To identify the share of P replaced by N giving a lattice parameter a of 4.2157 Å (tolerance 0.0500 Å) for BP (zinc blende), we performed PET-OMAD-S calculations in UPET at several settings. Runs are available at 0, 33.3, 66.7 and 100 % and at no other settings.

The first run, at 100 %, gives 3.6050 Å.

Since the first run was made at an extreme setting and the value obtained was too low, the remaining settings all lie on one side. Of these, 33.3 % is the next, and it gives 4.2380 Å. This lies within the tolerance, and the search ends here.